Task: find the biaxial strain in the (110) plane at which BAs (zinc blende) has a longitudinal speed of sound of 7.461 km/s, within 0.020 km/s. The runs use PBEsol in Quantum ESPRESSO 7.5. We can run the calculation at -1.2, 0, +1.2 and +2.4 % only.

The first run is at 0 %. It gives 7.731 km/s. This is above the target. With only one run, the direction is unclear. So we also run at +2.4 %. The result is 7.450 km/s. This meets the target 7.461 km/s. No further runs are needed. To hit 7.461 km/s exactly, interpolation suggests a setting of about +2.31 %.